One candidate at a time, MACE-MPA-0 runs in MACE look for a crystal among 13 crystals of space group P-3m1 that contain tin with a longitudinal speed of sound of 3.8 km/s, within 0.1 km/s.

Known mean atomic mass of the candidates:

| candidate | mean atomic mass (u) |
|---|---|
| PtSn3Te8 | 131 |
| CoAgSn2 | 101 |
| Ni6Cu2AuSn3 | 86 |
| CuAuSn2 | 124 |
| BaAu2SnO4 | 89 |
| Ni3AuSn2 | 102 |
| ZnCu2SnO4 | 47 |
| CoNiSn2 | 89 |
| SnPb2Se3 | 128 |
| GeSn2S3 | 68 |
| In2Au2Sn | 148 |
| CoAuSn2 | 123 |
| Pt3SnTe8 | 144 |

The choice is guided by earlier results for crystals of space group P-3m1 that contain tin: a higher mean atomic mass has mostly come with a lower longitudinal speed of sound.

SnPb2Se3 comes first. Its longitudinal speed of sound is 3.2 km/s.

The result is too low. Next comes Ni3AuSn2, whose mean atomic mass is lower (102 u). It gives 4.0 km/s.

To come down, the next choice is CoAuSn2, whose mean atomic mass of 123 u is higher. It gives 3.8 km/s.

This crystal fits the target, so the search stops here.